Aim: find the thickness of a film with (100) faces at which InBi (P4/nmm) has a surface energy of 0.590 J/m², within 0.004 J/m². The runs use LDA in SIESTA. We can run at 4.9, 7.3, 9.8 and 12.2 Å and at no other settings.

We begin at 7.3 Å, which gives 0.579 J/m². Too low so far. A second run at 4.9 Å is needed to see which way to move. Result: 0.504 J/m². Wrong direction. Going to the other side, at 12.2 Å, gives 0.601 J/m². The target lies between the results at 7.3 Å and 12.2 Å, so the next run is at 9.8 Å, between the two. It gives 0.589 J/m². That is near enough to 0.590 J/m². Search finished after four runs.